Goal for Ag (fcc): find the strain along [110] under uniaxial stress that gives a volume per atom of 17.226 Å³, to within 0.008 Å³. Runs are done in LAMMPS at the EAM level. Runs can be done only at 0, +1.2, +2.4 and +3.6 %.

The first setting tried is +3.6 %, which gives 17.245 Å³. So far the value is too high. Known from physics: stretching a crystal usually gives it more volume. Next run uses +2.4 % and gives 17.204 Å³. Between +2.4 % and +3.6 % the result passes 17.226 Å³, yet both miss the tolerance. There is no setting in between. Best available: +3.6 %, giving 17.245 Å³. By a straight line between the two, the target would be reached at roughly +3.0 %.